Adjusting the biaxial strain in the (001) plane to reach a wanted density in Al8Cd2NiPt (P2/m)

Exercise: find the biaxial strain in the (001) plane for which the density of Al8Cd2NiPt (P2/m) equals 5.151 g/cm³ to within 0.008 g/cm³. We use MACE-MPA-0, as implemented in MACE 0.3.16. The allowed settings are -0.75, 0, +0.75 and +1.5 %, and no others.

Start with a run at 0 %. This gives 5.176 g/cm³. The value so far is too high. We know that stretching a crystal usually lowers its density. This tells us which side to search. The next setting is +1.5 %, and it gives 5.094 g/cm³. The linear estimate is +0.46 %. Of the available settings, +0.75 % is nearest. It yields 5.136 g/cm³. The results for 0 % and +0.75 % lie on either side of 5.151 g/cm³. These two settings are neighbours. Neither is within the tolerance. We therefore keep +0.75 %, whose result is 5.136 g/cm³. The target would be reached at about +0.47 % on a straight line between them.